Screening crystals of space group P2/m that contain sulfur for a chosen lattice parameter b

Using SevenNet-0 in SevenNet, we calculate the lattice parameter b of 10 crystals of space group P2/m that contain sulfur one at a time until we find one that reaches 3.8527 Å within 0.0300 Å.

To steer the search we use the mean atomic mass, which is already known for every candidate, as shown in the table below.

```
candidate,mean atomic mass (u)
TaNb3S8,59.68
NiCuSe2S2,57.38
Ge6SeS5,56.25
NaCrTeS4,47.26
Sn6SeS5,79.29
Mg2ZnCd3S6,53.63
La4SeSO4,73.07
Sc4S3O3,32.40
Cr2CuS4,42.25
Pb6SeS5,123.54
```

Within crystals of space group P2/m that contain sulfur, earlier results show that a larger lattice parameter b is mostly found together with a higher mean atomic mass, and we let this guide the choice.

We start with Pb6SeS5, whose lattice parameter b comes out as 4.2733 Å. This is too high, so a crystal with a lower mean atomic mass is chosen next: Sn6SeS5, with a mean atomic mass of 79.29 u. It gives 4.1579 Å. Since the result is too high, Ge6SeS5 comes next. Its mean atomic mass of 56.25 u is lower. The calculation gives 3.8485 Å. That falls within the tolerance, so the search ends here with this crystal after three runs.